**CdPbS2 (I4/mcm): finding the pressure that gives the wanted change in volume per atom**

At what pressure does the change in volume per atom of CdPbS2 (I4/mcm) reach −4.384 %, within 0.300 %? We answer this with r2SCAN calculations in GPAW 26.7.0. Pick from 1.5, 3, 4.5 and 6 GPa. Those are the only settings we can run.

Our first setting is 4.5 GPa. It gives −6.369 %. The result is too low. To see which way to go, we need a second run. At 1.5 GPa we get −2.389 %. A straight line through the last two points meets the target at roughly 3.0 GPa. So we try 3 GPa next. The result is −4.491 %. Good, that is within the tolerance. No more runs are needed.